For 12 crystals of space group Pnma, the question is which one has a formation energy of -0.43 eV/atom within 0.10 eV/atom. Runs use PBE+U with VASP, one crystal at a time.

Known values of mean atomic mass for all candidates:

```
candidate,mean atomic mass (u)
NaVCrO4,27
GdAlO3,46
EuRuGe2,100
EuDyOsB2,105
EuGdReC2,104
LiMnAlO4,22
BaGdZn,120
LiGdSiO4,37
NiAgPO4,37
CrAsO4,32
GdTlPt,186
DyVO3,52
```

Earlier results for crystals of space group Pnma show that those with a higher mean atomic mass mostly have a higher formation energy. This trend guides the choice of candidates, and it applies only to crystals of space group Pnma.

Starting with NiAgPO4, the calculated formation energy is -1.80 eV/atom. This is too low, so a crystal with a higher mean atomic mass is next: EuRuGe2, with 100 u. It gives -0.45 eV/atom. Target reached: EuRuGe2 gives -0.45 eV/atom, after two runs in total.